Among 8 aluminium-doped crystals, we are looking for one with a maximum gap near the Fermi level of 1.01 eV, within 0.05 eV. We compute the maximum gap near the Fermi level for one crystal after another, using PBE in VASP.

We start from what earlier calculations tell us about the distance to the site's neighbours of each candidate:

| candidate | crystal structure | defect | mean distance to neighbours (Å) |
|---|---|---|---|
| Cd2HgSeS2 | P3m1 | Al-doped, cell of 24 atoms | 2.409 |
| ZnTe | zinc blende | Al-doped, cell of 32 atoms | 2.706 |
| Si3GeSn2N8 | C2 | Al-doped, cell of 28 atoms | 1.880 |
| Zn2CdS3 | P3m1 | Al-doped, cell of 36 atoms | 2.323 |
| SnPb2S3 | P2_1/m | Al-doped, cell of 24 atoms | 2.509 |
| SiPbC2 | P-4m2 | Al-doped, cell of 32 atoms | 2.062 |
| Y2ScInN4 | I-4m2 | Al-doped, cell of 32 atoms | 2.277 |
| Si5GeN8 | R-3m | Al-doped, cell of 56 atoms | 1.965 |

We can use a trend from earlier results: among aluminium-doped crystals, when the distance to the site's neighbours goes up, the maximum gap near the Fermi level mostly goes down. So when the maximum gap near the Fermi level should be smaller, we pick a candidate whose distance to the site's neighbours is larger.

1. We start with Al-doped Cd2HgSeS2, and its maximum gap near the Fermi level comes out as 0.36 eV.
2. As the result falls short of the target, Al-doped Y2ScInN4, with a smaller distance to the site's neighbours of 2.277 Å, is calculated next and gives 0.99 eV.

This result is close enough to 1.01 eV, which makes it the crystal we were after.